In this example, the question is which of 13 crystals of four elements has a mean nearest-neighbour distance of 2.567 Å, within 0.040 Å. We calculate the mean nearest-neighbour distance for one candidate at a time, using r2SCAN in VASP.

Before starting, here is the mean atomic mass of each candidate, which is already known.

| candidate | structure | mean atomic mass (u) |
|---|---|---|
| AlInSbAs | Pmn2_1 | 85 |
| In6TeSe2S12 | I4/m | 65 |
| ZrTiSi2Ge2 | C2 | 57 |
| ZrIn2SnO6 | R32 | 54 |
| LuSc2BiO6 | P4/mmm | 57 |
| ZrHfCo4Si4 | Cmmm | 62 |
| W2MoSi3C3 | I4mm | 65 |
| AgSbTeSe | R3m | 109 |
| FeHSeO | Pm | 38 |
| Zn3Sn2Se4S | Cm | 78 |
| KLiMgTe2 | I-4m2 | 65 |
| NaLiTa2Se6 | Cmmm | 87 |
| Si2GeSnO8 | Pm | 31 |

Since earlier results for crystals of four elements show that a higher mean atomic mass mostly comes with a larger mean nearest-neighbour distance, the mean atomic mass gives us a hint about where to look. Starting with W2MoSi3C3, the calculation yields 2.002 Å. This is too low, so a crystal with a higher mean atomic mass is taken next: AlInSbAs, with 85 u. It gives 2.569 Å. Here we have found the crystal we wanted, after two runs.